Calculations with LDA in GPAW were used to find the strain along [0001] under uniaxial stress at which HgZnTe2 (P3m1) has a mean nearest-neighbour distance of 2.643 Å, within 0.001 Å. The settings at which runs are possible are limited to 0, +0.5, +1 and +1.5 %.

First, a run at +1 % was made, giving 2.650 Å. Because the result so far was too high and stretching a crystal usually moves its atoms apart, +0.5 % was chosen next. It gave 2.646 Å. By a linear estimate through the last two runs, about +0.12 % would be needed. At 0 %, the nearest setting available, 2.643 Å was obtained. The target of 2.643 Å is met within the tolerance, so no further runs were needed.

The table below gives every run mentioned above, in the sequence in which it was carried out.

\begin{tabular}{lr}
\hline
strain (\%) & mean nearest-neighbour distance (Å) \\
\hline
1 & 2.650 \\
0.5 & 2.646 \\
0 & 2.643 \\
\hline
\end{tabular}